Screening of crystals of space group Pmmm that contain molybdenum for a target longitudinal speed of sound

We searched 11 crystals of space group Pmmm that contain molybdenum for a crystal whose longitudinal speed of sound equals 6.477 km/s to within 0.060 km/s, calculating one candidate at a time with PBEsol in the unnamed code.

For each candidate, the mean nearest-neighbour distance was already available from earlier calculations and is listed here.

| candidate | mean nearest-neighbour distance (Å) |
|---|---|
| VNi4Mo | 2.486 |
| RhIrWMo | 2.733 |
| Ta3MoC4 | 2.199 |
| Ti3MoN4 | 2.094 |
| Li5MoAsPN | 2.166 |
| CoNiMo2 | 2.595 |
| TiCu2Mo | 2.581 |
| PtIrWMo | 2.720 |
| AlIrWMo | 2.616 |
| AgPtW3Mo3 | 2.779 |
| IrRuWMo | 2.734 |

For crystals of space group Pmmm that contain molybdenum, previous results indicated that a larger mean nearest-neighbour distance was mostly accompanied by a lower longitudinal speed of sound. This trend was used to choose the next candidate. Starting with IrRuWMo, we obtained 5.842 km/s. Since the value fell short of the target, the next candidate had a smaller mean nearest-neighbour distance. This was TiCu2Mo (2.581 Å), which gave 5.590 km/s. The rule of thumb failed for TiCu2Mo, whose result lay further from the target. The mean nearest-neighbour distance alone was therefore not decisive, and the search went on. As the last result was too low, the search moved to a smaller mean nearest-neighbour distance and took VNi4Mo (2.486 Å), giving 6.458 km/s. This crystal met the requirement, and the search ended after three runs.